Strain along [100] under uniaxial stress as a route to a target volume per atom in Mg3ZnSe2S2 (I4/mmm)

Calculations with PBE in VASP 6.6.1 are used to find at which strain along [100] under uniaxial stress the volume per atom of Mg3ZnSe2S2 (I4/mmm) comes to 19.262 Å³, within 0.010 Å³. Runs could be performed at 0, +0.75, +1.5 and +2.25 % and at no other settings.

At +1.5 %, the first run yields 19.181 Å³.

Here the value was too low, and stretching a crystal usually gives it more volume. The next setting chosen on that basis was +2.25 %, giving 19.256 Å³.

Since this is within the tolerance of the target value, the search was complete after two runs.